Matching a wanted effective hole mass within crystals that contain silicon

Which of 13 crystals that contain silicon has an effective hole mass of 1.72 mₑ, within 0.10 mₑ? We calculate the effective hole mass one candidate at a time with PBEsol in VASP. Earlier calculations already provide the band gap for every candidate, listed here.

| candidate | band gap (eV) |
|---|---|
| TiSiO4 (Pmn2_1) | 1.63 |
| HfSiGe2O8 (C2/m) | 2.35 |
| Sr3TaIn3Si2O14 (P321) | 2.93 |
| SiGe2Sn (I-42d) | 0.34 |
| ZrHf2SiO8 (Amm2) | 3.46 |
| Ba3Si6N2O12 (P-3) | 4.65 |
| SiCN2 (Pmn2_1) | 1.36 |
| SiGeSnPbO8 (Imm2) | 0.46 |
| SiGeO4 (P6_3) | 4.32 |
| Si10Ge5Sn (P1) | 0.36 |
| SrSiAs2 (I-42d) | 0.61 |
| Al2SiO5 (P-1) | 5.53 |
| Ti3SiO8 (Immm) | 1.52 |

Earlier results for crystals that contain silicon show that those with a larger band gap mostly have a larger effective hole mass. This guides the choice of candidates.

Starting with SiGeSnPbO8, we obtain 1.42 mₑ.

Since the value is below the target, we turn to SrSiAs2, with a larger band gap of 0.61 eV. It returns 0.23 mₑ.

SrSiAs2 did not follow the expected trend: its result lies further from the target. Other factors besides the band gap matter, and the search continues. Since the value is below the target, we turn to Sr3TaIn3Si2O14, with a larger band gap of 2.93 eV. It returns 3.76 mₑ.

The straight line through the last two results reaches the target at a band gap of about 1.59 eV. Next is TiSiO4, whose band gap of 1.63 eV is nearest, and the result is 1.69 mₑ.

The result is close enough to 1.72 mₑ, and this crystal completes the search.